### The mean nearest-neighbour distance of MoTeS (R3m) as a function of biaxial strain in the (0001) plane

Calculations with optB88-vdW in SIESTA were used to determine the biaxial strain in the (0001) plane for which MoTeS (R3m) reaches a mean nearest-neighbour distance of 2.5476 Å, within 0.0008 Å. The available runs are restricted to -2.4, -1.6, -0.8 and 0 %, and intermediate settings were not computed.

At 0 %, the starting point, the result is 2.5597 Å.

The value so far is too high, and since stretching a crystal usually moves its atoms apart, the next run moved to -1.6 %, which gave 2.5481 Å.

With this the target of 2.5476 Å is met within the tolerance, and the search is complete.